Which of the crystals of space group R3m has the wanted minimum direct gap

The question here is which of 15 crystals of space group R3m has a minimum direct gap of 3.713 eV, within 0.100 eV. The minimum direct gap is calculated with HSE06 in VASP 6.6.1, one candidate at a time. Before these calculations, all structures had been relaxed with r2SCAN.

The table below gives the mean atomic mass of every candidate, which is known beforehand.

| candidate | mean atomic mass (u) |
|---|---|
| In2O3 | 55.53 |
| Zn5TeSeS3 | 62.97 |
| Al2O3 | 20.39 |
| Al3Ga2P5 | 37.53 |
| Al2In2AsP3 | 56.43 |
| ScInN2 | 46.95 |
| Ga2O3 | 37.49 |
| B2SbP | 43.59 |
| AlGa6As5P2 | 62.99 |
| Mg4PbTe4Se | 89.38 |
| ZnAlGaO4 | 32.30 |
| GaInSb2 | 107.02 |
| GaBAsP | 46.61 |
| NbCu3Se3S | 69.06 |
| GeSnSeS | 75.59 |

In earlier results for crystals of space group R3m, the minimum direct gap was mostly smaller when the mean atomic mass was higher. The next candidate is chosen with this in mind.

First we calculate Mg4PbTe4Se, which gives 2.198 eV. The value lies below the target. The next candidate, AlGa6As5P2, has a lower mean atomic mass of 62.99 u and yields 1.707 eV. Contrary to the rule of thumb, AlGa6As5P2 takes us further from the target. The mean atomic mass clearly does not decide everything, and we carry on. Since the value falls short of the target, ZnAlGaO4 was taken next because of its lower mean atomic mass of 32.30 u. The result is 3.779 eV. The search therefore ends with this crystal.